## Minimum direct gap of HfSeS (P3m1) versus number of layers: search for a target value

Target: a minimum direct gap of 1.25 eV for HfSeS (P3m1), within 0.02 eV. The number of layers is varied, and each run is calculated with LDA in SIESTA 5.4.2. All structures had been relaxed with PBE+D3(BJ) before these calculations. Calculations are available only at 1, 2, 3 and 5 layers.

At 1 layer, the first run yields 1.45 eV. With the value of the first run too high at the extreme setting, the search can proceed in one direction only. It continues with 3 layers, giving 1.24 eV. With the target of 1.25 eV met within tolerance, no further run is needed. The search took two runs.